# Which of the crystals with the wurtzite structure has the wanted minimum direct gap?

The task is to find, among 10 crystals with the wurtzite structure, a crystal whose minimum direct gap is 3.314 eV. A deviation of 0.100 eV is allowed. The calculations use G0W0@PBE in VASP 6.6.1, one crystal after another. Before these calculations, the structures had been relaxed with PBE.

Each candidate comes with a known mean atomic mass, shown in the table.

\begin{tabular}{lr}
\hline
candidate & mean atomic mass (u) \\
\hline
ZnSe & 72 \\
AlP & 29 \\
ZnS & 49 \\
BSb & 66 \\
BeTe & 68 \\
BP & 21 \\
BN & 12 \\
MgO & 20 \\
ZnTe & 96 \\
BAs & 43 \\
\hline
\end{tabular}

To choose, we look at earlier results for crystals with the wurtzite structure. There, a smaller minimum direct gap mostly goes with a higher mean atomic mass.

The search begins with BSb, which gives 1.761 eV.

The result lies below the target. So we turn to ZnS, which has a lower mean atomic mass of 49 u. Its value is 3.210 eV.

Draw a straight line through the last two points. It meets the target near a mean atomic mass of 48 u. The closest remaining candidate is BAs (43 u). The result is 2.845 eV.

For BAs the value moved the wrong way. The rule of thumb fails here. The mean atomic mass alone does not decide the result. We continue. We are too low. A crystal with a lower mean atomic mass should help. AlP has 29 u and gives 3.257 eV.

The search ends here, since this crystal is the one we looked for.